Locating a crystal with a given degree of spin polarisation near the Fermi level among crystals of space group Cmmm

Among 10 crystals of space group Cmmm, which one has a degree of spin polarisation near the Fermi level of 94 %, to within 2 %? Each candidate is calculated in turn with PBE, using the unnamed plane-wave code.

The table below lists the mean nearest-neighbour distance of every candidate, taken from earlier calculations.

| candidate | mean nearest-neighbour distance (Å) |
|---|---|
| FeNiCl4 | 2.40 |
| FeNi | 2.51 |
| Fe2Co3Pt | 2.45 |
| TaVO4 | 2.00 |
| TiTaO4 | 2.02 |
| NiCuF4 | 2.01 |
| Fe4Ni3Pt | 2.52 |
| MnRu3 | 2.57 |
| TiVO4 | 1.93 |
| MnFe3 | 2.44 |

In earlier results for crystals of space group Cmmm, crystals with a larger mean nearest-neighbour distance have usually had a lower degree of spin polarisation near the Fermi level. The search makes use of this trend.

For Fe4Ni3Pt, the first candidate, the calculated degree of spin polarisation near the Fermi level is 46 %. Too low. A smaller mean nearest-neighbour distance should help, so TiTaO4 is next, with a mean nearest-neighbour distance of 2.02 Å. It gives 59 %. The value lies below the target, and the next choice is therefore TiVO4, with a smaller mean nearest-neighbour distance of 1.93 Å. Its result is 100 %. The last two results, joined by a straight line, point to a mean nearest-neighbour distance near 1.94 Å. We therefore try TaVO4 (2.00 Å), the nearest remaining candidate, and obtain 95 %. That matches the target of 94 % within the tolerance, and the search is complete after four runs.